## Search over biaxial strain in the (001) plane for a target mean nearest-neighbour distance of ScGaInN3 (Imm2)

To find the biaxial strain in the (001) plane giving ScGaInN3 (Imm2) a mean nearest-neighbour distance of 2.0503 Å (tolerance 0.0010 Å), a series of PET-OMat-S calculations was run in UPET 0.3.1. Calculations are available only at the following settings: -2.4, -1.2, 0, +1.2 and +2.4 %.

A first calculation at +2.4 % yields 2.0799 Å.

Stretching a crystal usually moves its atoms apart, and the value so far is too high. The next run accordingly uses +1.2 % and yields 2.0727 Å.

A linear estimate from the last two points puts the target near -2.5 %. The run at -2.4 %, the closest available setting, gives 2.0507 Å.

The deviation from the target is within the tolerance, which ends the search.